Finding the pressure that gives Cs2PtCl6 (Fm-3m) the wanted minimum optical phonon frequency

The question here is what pressure brings the minimum optical phonon frequency of Cs2PtCl6 (Fm-3m) to 58.9 cm⁻¹, to within 0.7 cm⁻¹. Calculations with PBEsol in Quantum ESPRESSO 7.5 answer it. The settings we could run are 0, 1, 2, 3 and 4 GPa. Nothing in between was computed.

Starting point 0 GPa, result 49.3 cm⁻¹.
The value from the first run is too low, and that run used the end setting of the range. So the only settings worth trying are on the opposite side. With 1 GPa the result is 55.5 cm⁻¹.
A linear estimate gives about 1.5 GPa. The closest available setting is 2 GPa, with 59.0 cm⁻¹.
That is within the tolerance, so the search stops here.